**Matching a wanted band gap among crystals that contain silver**

Which of 10 crystals that contain silver has a band gap of 0.36 eV, to within 0.07 eV? We calculate the band gap with PBE in Quantum ESPRESSO, one candidate at a time. Earlier calculations have already provided the mean nearest-neighbour distance for all candidates. They are collected in the following table.

| candidate | structure | mean nearest-neighbour distance (Å) |
|---|---|---|
| In3Ag3Sb2 | Pmm2 | 2.8520 |
| Na3AgO2 | R-3c | 2.2001 |
| La2AgIrSb2 | R3m | 2.8247 |
| LaAgTeSe | P2_1/c | 2.7856 |
| K2AlAgCl6 | Fm-3m | 2.6351 |
| InAg2 | P6_3/mmc | 2.8344 |
| AlAgO2 | R-3m | 1.9885 |
| Li2Ag | P6/mmm | 2.6644 |
| Zn2InAgSe4 | I-42m | 2.5366 |
| CuAgCl2 | R3m | 2.3899 |

Earlier results for crystals that contain silver show that those with a larger mean nearest-neighbour distance mostly have a smaller band gap. We use this to guide the choice.

1. Starting with La2AgIrSb2, we obtain 0.00 eV.
2. We fall short of the target, so the next candidate is Li2Ag, with a smaller mean nearest-neighbour distance of 2.6644 Å. Its result is 0.00 eV.
3. This is too low, so we turn to a crystal with a smaller mean nearest-neighbour distance: Zn2InAgSe4, whose mean nearest-neighbour distance is 2.5366 Å. It gives 0.38 eV.

That is close enough to the target of 0.36 eV, so this crystal is our answer.